Pressure and the density of states near the Fermi level of Nb (bcc)

This search looked for the pressure that brought the density of states near the Fermi level of Nb (bcc) to 1.43 states/eV per atom, within 0.01 states/eV per atom, using PBE calculations in ABINIT. Runs were possible only at 0, 4, 8 and 16 GPa.

The first run, at 0 GPa, gave 1.56 states/eV per atom. The value from the first run, made at the edge of the available settings, was too high. This left settings on one side only. 8 GPa came next and gave 1.49 states/eV per atom. A linear estimate from the last two runs put the target at about 14.9 GPa, so the next run was at 16 GPa, the closest setting available. It gave 1.43 states/eV per atom. That value was close enough to 1.43 states/eV per atom, and the search stopped there, having taken three runs.